The search covers 11 single layers, with a target electron affinity of 4.1 eV and a tolerance of 0.1 eV. The electron affinity of one candidate at a time is calculated with r2SCAN in GPAW 26.7.0. All structures were relaxed with PBEsol before these calculations.

The table lists the band gap of the candidates, as obtained in earlier calculations.

```json
[
  {"candidate": "P", "band gap (eV)": 0.9},
  {"candidate": "Na2SnH6O6", "band gap (eV)": 4.7},
  {"candidate": "LiBiCl4", "band gap (eV)": 3.3},
  {"candidate": "Ti2SeS3", "band gap (eV)": 0.7},
  {"candidate": "HgPSe2S", "band gap (eV)": 1.9},
  {"candidate": "MgAl2Se4", "band gap (eV)": 2.0},
  {"candidate": "CdI2", "band gap (eV)": 3.0},
  {"candidate": "Na2SnH6S6", "band gap (eV)": 3.2},
  {"candidate": "MgI2", "band gap (eV)": 4.3},
  {"candidate": "ZnPbCl6", "band gap (eV)": 2.1},
  {"candidate": "MgIn2Se4", "band gap (eV)": 1.3}
]
```

Among single layers, those with a larger band gap have mostly had a smaller electron affinity in earlier results, and the search uses this as a guide.

First, MgIn2Se4 is calculated. Its electron affinity is 4.3 eV.

This is above the target, so the next candidate has a larger band gap: HgPSe2S, with a band gap of 1.9 eV. It gives 4.2 eV.

This matches the target within the tolerance, so this crystal is the one sought.